### Crystals that contain hydrogen: looking for a chosen maximum zone-centre phonon frequency without LO shift

Among 11 crystals that contain hydrogen, we want one whose maximum zone-centre phonon frequency without LO shift comes to 515.76 cm⁻¹, within 90.00 cm⁻¹. Calculations run one candidate at a time with MACE-MPA-0 in MACE. From earlier calculations, the mean nearest-neighbour distance is already known for every candidate:

\begin{tabular}{lrr}
\hline
candidate & structure & mean nearest-neighbour distance (Å) \\
\hline
RbMgHBr2 & Pmmm & 2.595 \\
CoH & rock salt & 1.843 \\
KLiTe2H2 & Pm & 2.042 \\
AgP2HO6 & R32 & 1.773 \\
Cu2H2SO & Pm & 1.481 \\
HfFeH2 & Cmmm & 1.932 \\
SrGaSnH & P3m1 & 2.192 \\
CsH & rock salt & 3.173 \\
ZrTiFe2H2 & Amm2 & 1.882 \\
ZrCo2H4 & I4\_1/a & 1.705 \\
TaNbH2O6 & C2/c & 1.502 \\
\hline
\end{tabular}

Past results for crystals that contain hydrogen point the way: a larger mean nearest-neighbour distance has mostly come with a lower maximum zone-centre phonon frequency without LO shift, and the choice follows from that.

First up is KLiTe2H2, with a maximum zone-centre phonon frequency without LO shift of 2073.58 cm⁻¹. Being too high, this points towards a larger mean nearest-neighbour distance. The candidate RbMgHBr2, with a mean nearest-neighbour distance of 2.595 Å, gives 1025.21 cm⁻¹. The result is too high, so the next mean nearest-neighbour distance should be larger. CsH has 3.173 Å. It gives 506.50 cm⁻¹. So this is the one, and no further candidates need checking.